The goal was to find, among 11 crystals that contain potassium, a crystal with a band gap of 1.78 eV, give or take 0.10 eV. Candidates were calculated one by one with rSCAN in GPAW 26.7.0. Before these calculations, the crystal structures had been relaxed with r2SCAN.

The table gives the mean atomic mass of each candidate, known in advance.

```
candidate            mean atomic mass (u)
K3SbCl6 (Fm-3m)                     45.18
KNbSe3 (R3m)                        73.78
KBaHfNbO6 (F-43m)                   54.38
KMgSb (P4/nmm)                      61.72
K2Te (antifluorite)                 68.60
Cs3KF4 (Pm-3m)                      64.23
KSnSb (P6_3mc)                      93.19
K2SnBiAsS6 (P3)                     61.20
KBaNbSnO6 (F-43m)                   48.40
KGaTe2 (I-42d)                      91.01
K2SnI6 (P2_1/c)                    106.48
```

Earlier results for crystals that contain potassium showed that those with a higher mean atomic mass mostly had a smaller band gap, and this guided the choice.

First came Cs3KF4, and its band gap turned out to be 5.83 eV.

Too high, and the search moved to a higher mean atomic mass, choosing KSnSb (93.19 u), which gave 0.50 eV.

According to a linear estimate, the target corresponded to a mean atomic mass of about 86.24 u. The best match left was KGaTe2, at 91.01 u, giving 1.78 eV.

With that result, the search had found its crystal after three runs.